Runs with PBEsol in CP2K were used to locate the pressure at which the lattice parameter c of Ti3Al2Mo3C4 (P-3m1) equals 18.146 Å to within 0.020 Å. Only 0, 4, 8 and 12 GPa are available as settings for the runs.

A first calculation at 0 GPa returns 18.485 Å.

So far the value is too high. The next setting follows from the fact that pressure usually shortens the lattice parameters, which points to 4 GPa. Its result is 18.352 Å.

A straight line through the last two runs reaches the target at about 10.2 GPa. The nearest available setting is 12 GPa, which gives 18.133 Å.

That result is within the tolerance of the target, which ends the search.